### Tuning the minimum direct gap of Zn2Cd2SeS3 (P3m1) through the strain along [1-100] under uniaxial stress

Target: a minimum direct gap of 1.619 eV for Zn2Cd2SeS3 (P3m1), within 0.005 eV. The strain along [1-100] under uniaxial stress is varied in HSE06@PBE runs with GPAW 26.7.0. The structures were relaxed beforehand with PBEsol, a different method. The only available settings are 0, +1.2, +2.4 and +3.6 %.

The first run, at 0 %, gives 1.652 eV.

Because the first run already sits at the end of the available range and its result is too high, the search continues on the one remaining side with +1.2 %, which yields 1.621 eV. With this result inside the tolerance, the search is complete.